The question here is which of 8 crystals that contain cobalt has a net spin moment per atom of 0.20 μB, within 0.05 μB, with the net spin moment per atom calculated for one candidate at a time at the AM05 level in VASP. The geometries entering these calculations stem from an earlier relaxation with r2SCAN.

For each of the candidates, the density of states near the Fermi level has already been calculated in earlier work, and these values are collected in the table below.

| candidate | structure | DOS within 0.2 eV of the Fermi level (states/eV per atom) |
|---|---|---|
| TiCoF6 | Fm-3m | 0.82 |
| Co3Ni4Cu3 | P3m1 | 0.96 |
| MnCo5Ni2 | I4/mmm | 1.19 |
| BaSrCo2O6 | P4/mmm | 0.71 |
| SrCo2As2 | I4/mmm | 0.66 |
| MnCo5Pt2 | I4/mmm | 1.26 |
| MnCo5Pd2 | I4/mmm | 1.12 |
| BaCo2As2 | I4/mmm | 0.74 |

Since earlier results for crystals that contain cobalt show that those with a higher density of states near the Fermi level mostly have a larger net spin moment per atom, the density of states near the Fermi level of each candidate offered a guide to where its net spin moment per atom would lie.

Calculated first, MnCo5Pd2 has a net spin moment per atom of 1.60 μB.

As the result exceeds the target, the search turns to a crystal with a lower density of states near the Fermi level, namely BaSrCo2O6 (0.71 states/eV per atom), and obtains 0.54 μB.

The value lies above the target, which points to a candidate whose density of states near the Fermi level is lower. For SrCo2As2, with 0.66 states/eV per atom, the result is 0.23 μB.

This crystal is therefore the one that was sought, and the search ended there.